I ask at which biaxial strain in the (001) plane the mean nearest-neighbour distance of Sn4Te2Se3S2O (Pm) reaches 2.5864 Å, within 0.0010 Å, and answer it with r2SCAN+rVV10 calculations in VASP. I can only run calculations at the following settings: 0, +0.8, +1.6 and +2.4 %.

Beginning with 0 %, I get 2.5709 Å.

So far the result is too low. It is known that stretching a crystal usually moves its atoms apart. This points me to +1.6 %, and that run gives 2.5832 Å.

The direction was right but the step too short. At +2.4 %, further on, the result is 2.5891 Å.

The target of 2.5864 Å lies between the results for +1.6 % and +2.4 %, which are neighbouring settings, but neither result is within the tolerance. The closest is +2.4 %, with 2.5891 Å. A straight line between the two results reaches the target at about +2.03 %.